The aim was to find the share of Ni replaced by Li at which the lattice parameter c of MgInNi2 (I4/mmm) reached 6.71 Å, within 0.02 Å. This was answered with PBE calculations in Quantum ESPRESSO. No runs were possible between or beyond the listed settings, which were 0, 25, 50, 75 and 100 %.

At 50 %, the first run gave 6.34 Å. The value was too low. With only one run, the direction was unknown, so a second run followed at 100 %, giving 6.71 Å. This was within the tolerance, and the search ended after two runs.